The task: find one of 12 crystals that contain tellurium whose elastic constant C44 is 17.61 GPa, within 0.70 GPa. We calculate candidates one by one with PBEsol in GPAW. Earlier work gives us the formation energy for all candidates. The table collects them.

| candidate | structure | formation energy (eV/atom) |
|---|---|---|
| LiAlCd2Te4 | I-42m | -0.52 |
| AlAuTe2 | I-42d | -0.24 |
| ZnTeO4 | F-43m | -0.92 |
| Cd2TeSe | P3m1 | -0.45 |
| Ga2Te5 | I4/m | -0.22 |
| InSbTe2 | R-3m | -0.16 |
| RbBiTe2 | P6_3/mmc | -0.59 |
| GaAuTe2 | I-42d | -0.20 |
| Ba3GeTe4 | Pm-3m | -1.18 |
| MgMnTe2 | P3m1 | -0.33 |
| GaAgTe2 | I-42d | -0.24 |
| Cd2HgTe2Se | I-4m2 | -0.36 |

For crystals that contain tellurium, earlier results link the two properties: when the formation energy is higher, the elastic constant C44 is mostly higher. We choose candidates with this in mind. First we calculate InSbTe2. We get 43.79 GPa. The result lies above the target. The next candidate needs a lower formation energy. We take ZnTeO4 (-0.92 eV/atom) and get 13.48 GPa. Too low. RbBiTe2 has a higher formation energy, -0.59 eV/atom. Its result is 17.41 GPa. This crystal fits the target of 17.61 GPa. We end the search here.